### The pressure at which AlBN2 (P-6m2) reaches a given minimum direct gap

At what pressure does the minimum direct gap of AlBN2 (P-6m2) come to 2.225 eV, within 0.009 eV? This is answered by calculations with PBE+D3(BJ), carried out in ABINIT 10.8.3. The data set contains runs for 0, 0.5, 1, 1.5 and 2 GPa, and for no other settings.

The first setting tried is 0 GPa, and the result is 2.368 eV. The search started at one end of the available settings. That first value is too high, so the remaining candidates all lie on one side, and 1 GPa comes next. Its result is 2.270 eV.

The last two runs define a straight line that meets the target at about 1.46 GPa. The nearest setting available is 1.5 GPa, where the calculation gives 2.230 eV. Since this falls within the tolerance, the search is complete.